Finding the biaxial strain in the plane normal to [001] that gives TaN (P6/mmm) a chosen volume per atom

For TaN (P6/mmm), we need the biaxial strain in the plane normal to [001] at which its volume per atom comes to 11.28 Å³ within 0.03 Å³. We find it with PBEsol runs in the unnamed code. We can run at -0.46, 0, +0.84, +2.33 and +4.55 % only.

A first run at +0.84 % returns 11.49 Å³. Next comes 0 %, chosen because stretching a crystal usually gives it more volume and the value so far is too high. This run gives 11.35 Å³. Next, a linear estimate: about -0.42 %. The nearest available setting is -0.46 %, and it gives 11.28 Å³. That is close enough to the target of 11.28 Å³, and the search stops here.